You want to know what biaxial strain in the (111) plane brings the volume per atom of Al2Cu (antifluorite) to 15.648 Å³, give or take 0.020 Å³. I find out with PBEsol in GPAW. I can run the calculations at -0.5, 0, +0.5 and +1 % and at no other settings.

The first run, at 0 %, gives 15.746 Å³.

At this point the result is too high, and stretching a crystal usually gives it more volume. That points to -0.5 %, and the run there gives 15.643 Å³. That is within the tolerance, and the search stops here.